The question addressed here is at which pressure the lattice parameter c of Sb2TeSe2 (R-3m) reaches 27.579 Å, within 0.020 Å, and calculations with SIESTA at the PBEsol+D3(BJ) level are used to answer it. Because runs can be performed only at 0, 0.5, 1 and 2 GPa, the discussion that follows is confined to these settings.

A calculation at 0 GPa provides the starting value of 27.910 Å. The result so far was too high, and since pressure usually shortens the lattice parameters, the next run used 1 GPa, which gave 27.732 Å. Linear estimation from the two most recent results places the target near 1.86 GPa. The closest setting on offer is 2 GPa, where the result is 27.581 Å. This lies within the tolerance, and the search ended there.

Taken together, these calculations are summarized below in the order in which they were made.

\begin{tabular}{lr}
\hline
pressure (GPa) & c (Å) \\
\hline
0 & 27.910 \\
1 & 27.732 \\
2 & 27.581 \\
\hline
\end{tabular}